Which of 8 crystals with the cubic perovskite structure has a density of states near the Fermi level of 0.203 states/eV per atom, within 0.003 states/eV per atom? The density of states near the Fermi level is calculated with TPSS in VASP, one candidate at a time. The crystal structures were relaxed beforehand with r2SCAN.

For guidance, here is the known mean atomic mass of each candidate:

```
candidate  mean atomic mass (u)
LaCuO3                     50.1
LuCuO3                     57.3
RbHgBr3                   105.2
YCuO3                      40.1
KHgBr3                     95.9
CsHgBr3                   114.6
SrNbO3                     45.7
TlHgBr3                   128.9
```

Earlier work on crystals with the cubic perovskite structure links mean atomic mass to density of states near the Fermi level. A higher mean atomic mass mostly comes with a lower density of states near the Fermi level. The choice of candidates follows this. RbHgBr3 is calculated first and gives 0.164 states/eV per atom. Since the result is too low, the next choice is LuCuO3, with a lower mean atomic mass of 57.3 u. The calculation gives 0.201 states/eV per atom. This crystal is the one we were looking for. The search ends after two runs.